The biaxial strain in the (110) plane that gives SrS (rock salt) a chosen volume per atom

The target is a volume per atom of 29.215 Å³ for SrS (rock salt), within 0.070 Å³. The setting to vary is biaxial strain in the (110) plane. Each run uses PBE in GPAW 26.7.0. The settings at which a calculation may be performed are restricted to 0, +1.2, +2.4 and +3.6 %.

The first result is 27.820 Å³. It comes from the run at 0 %. So far the result was too low. It is known that stretching a crystal usually gives it more volume. That pointed to +2.4 % as the next setting. The run gave 28.752 Å³. The last two runs give a straight line. That line hits the target at roughly +3.6 %. So the next run is at +3.6 %. It yields 29.236 Å³. The target is met within the tolerance. That ends the search after three runs.